Determination of the biaxial strain in the (0001) plane yielding a specified maximum atomic spin moment for CoRh (P3m1)

The question is at which biaxial strain in the (0001) plane the maximum atomic spin moment of CoRh (P3m1) comes to 2.02 μB, within 0.01 μB. It was answered by calculations with rSCAN using VASP 6.6.1. The crystal structures had previously been relaxed with PBEsol. Calculations can be performed only at the following settings: -2.4, -1.2, 0, +1.2 and +2.4 %.

The search was begun at -1.2 %, where 1.97 μB was obtained.

As the value was too low and the direction of change was not yet known, a second run was made at 0 %. It gave 2.02 μB. This lies within the tolerance, and the search was ended after two runs.